We look for a mean nearest-neighbour distance of 2.1105 Å, within 0.0090 Å, among 10 crystals of space group I4/mcm that contain boron. Each candidate gets its own PET-OMAD-S calculation in UPET 0.3.1.

Each candidate's mean atomic mass is already available. The table shows it:

| candidate | mean atomic mass (u) |
|---|---|
| Cr2B | 38 |
| V5PbB2 | 60 |
| SrB2C2 | 27 |
| Ni2B | 43 |
| Cr5B3 | 37 |
| Mn2B | 40 |
| Re2B | 128 |
| Ti5SiB2 | 36 |
| Mo5SiB2 | 66 |
| V5SiB2 | 38 |

Earlier work on crystals of space group I4/mcm that contain boron links mean atomic mass to mean nearest-neighbour distance. A higher mean atomic mass mostly comes with a larger mean nearest-neighbour distance. The choice of candidates follows this.

The search begins with V5PbB2. The result is 2.2091 Å.

Too high. Next comes Mn2B, whose mean atomic mass is lower at 40 u. Its result is 2.1050 Å.

This crystal meets the target. No further candidates are needed.